Searching crystals of space group P4/mmm for a target longitudinal speed of sound

Task: among 12 crystals of space group P4/mmm, find one whose longitudinal speed of sound is 6.482 km/s, within 0.200 km/s. Candidates are computed one after another. We use PBEsol in the unnamed plane-wave code.

The mean nearest-neighbour distances below are taken from earlier calculations, one per candidate.

<table>
<tr><th>candidate</th><th>mean nearest-neighbour distance (Å)</th></tr>
<tr><td>ZrTiN2</td><td>2.1969</td></tr>
<tr><td>Ba2NbBiO6</td><td>2.2425</td></tr>
<tr><td>SrZrAl2O6</td><td>1.9768</td></tr>
<tr><td>NiIr3</td><td>2.6056</td></tr>
<tr><td>Ba2NbFeO6</td><td>2.1323</td></tr>
<tr><td>Zr3AlIn2</td><td>3.0136</td></tr>
<tr><td>ZrHfCO</td><td>2.2792</td></tr>
<tr><td>ZrCrN2</td><td>2.1775</td></tr>
<tr><td>CoCuSn4</td><td>2.6829</td></tr>
<tr><td>MgPbSeS</td><td>2.8316</td></tr>
<tr><td>RuMo</td><td>2.7191</td></tr>
<tr><td>ZrVC2</td><td>2.1885</td></tr>
</table>

The choice rests on earlier results for crystals of space group P4/mmm. There, a larger mean nearest-neighbour distance mostly comes with a lower longitudinal speed of sound.

ZrVC2 is calculated first. Its longitudinal speed of sound is 8.883 km/s. The result lies above the target. So we move to a larger mean nearest-neighbour distance. NiIr3, with 2.6056 Å, gives 5.482 km/s. The value is too low. We choose ZrHfCO, whose mean nearest-neighbour distance is smaller, at 2.2792 Å. It returns 6.396 km/s. This crystal is the one we were looking for. The search ends.